The task is to find a crystal with a maximum zone-centre phonon frequency without LO shift of 635.82 cm⁻¹, within 20.00 cm⁻¹. There are 13 crystals with the spinel structure to choose from. We calculate them one by one with PET-OMat-S in UPET. The mean atomic mass is already known for every candidate. The table lists it.

| candidate | mean atomic mass (u) |
|---|---|
| CaAl2S4 | 31.8 |
| K2WO4 | 46.6 |
| Al2CoO4 | 25.3 |
| La2MgS4 | 61.5 |
| In2CdO4 | 58.0 |
| MgAl2S4 | 29.5 |
| Mg2GeO4 | 26.5 |
| TiNi2O4 | 32.7 |
| Ni2AgTe4 | 105.1 |
| ZnCo2Te4 | 99.1 |
| Sc2FeSe4 | 65.9 |
| Cr2NiS4 | 41.6 |
| Rb2WO4 | 59.8 |

The mean atomic mass helps us here. In earlier results for crystals with the spinel structure, crystals with a higher mean atomic mass mostly had a lower maximum zone-centre phonon frequency without LO shift.

First we calculate CaAl2S4. Its maximum zone-centre phonon frequency without LO shift is 384.36 cm⁻¹. This lies below the target. So we move to a lower mean atomic mass. Al2CoO4 has 25.3 u and gives 744.18 cm⁻¹. Linear estimate puts the mean atomic mass at about 27.3 u, so Mg2GeO4 (26.5 u) is next. It gives 716.91 cm⁻¹. Too high. We need a higher mean atomic mass, so we take MgAl2S4 (29.5 u). It gives 413.23 cm⁻¹. The search ends here without a match. From the results so far and the rule behind the search, the wanted crystal should have a mean atomic mass between 26.5 u and 29.5 u. No untried candidate falls in that range. The closest result was that of Mg2GeO4, at 716.91 cm⁻¹.